The share of Pd replaced by Cu giving a volume per atom of 12.712 Å³ ± 0.200 Å³ for Pd (fcc) is sought. Runs are made with PBE in Quantum ESPRESSO 7.5. No settings other than 0, 25, 50, 75 and 100 % can be run.

The search begins at 0 %, which gives 15.330 Å³.

The first run was made at an end of the available range and gave a value that was too high, so only settings on one side remain. 25 % was run next and gave 14.565 Å³.

By a straight line through the two latest results, the target lies at about 86 %. The run at 75 %, nearest to it, gives 12.832 Å³.

This is within the tolerance, and the search ends.